Strain along [100] under uniaxial stress and the volume per atom of Zr2HfCo6Si6 (C2/m)

Calculations with PET-OMat-S in UPET show at which strain along [100] under uniaxial stress the volume per atom of Zr2HfCo6Si6 (C2/m) comes to 13.44 Å³, within 0.01 Å³. The calculations can be done at -1.5, -0.75, 0, +0.75 and +1.5 % only.

The first run, at +0.75 %, gives 13.54 Å³. A value that is too high calls for a change of setting. Since stretching a crystal usually gives it more volume, the change went toward −0.75 %. This gave 13.44 Å³. This is close enough to the target of 13.44 Å³. The search stops here.